### Search over strain along [001] under uniaxial stress for a target mean nearest-neighbour distance in GaInAsP (Cm)

At which strain along [001] under uniaxial stress does the mean nearest-neighbour distance of GaInAsP (Cm) come to 2.4320 Å, within 0.0005 Å? We answer this with calculations using LDA in CP2K. We restrict the calculations to the settings 0, +1, +2 and +3 %, since the setup admits no others.

We start at +2 % and obtain 2.4299 Å. The current value is too low. Since stretching a crystal usually moves its atoms apart, the search moves to +3 %, which gives 2.4323 Å. The value falls within the tolerance. We stop the search.